## Setting biaxial strain in its plane to reach a given band gap in ScAlCl6 (single layer)

Target: band gap of ScAlCl6 (single layer) at 5.372 eV ± 0.005 eV. Variable: biaxial strain in its plane. Method HSE06, program Quantum ESPRESSO. Crystal structures were relaxed with r2SCAN before these calculations. Runs are available only at 0, +0.75, +1.5 and +3 %.

Run 1, at 0 %: 5.384 eV. Result of the first run is above the target. That run already sat at the limit of the range, so the search can only move one way. +1.5 % gives 5.347 eV. Estimate by straight line: +0.49 %. Next run at +0.75 %: 5.369 eV. That meets the tolerance. No further runs needed.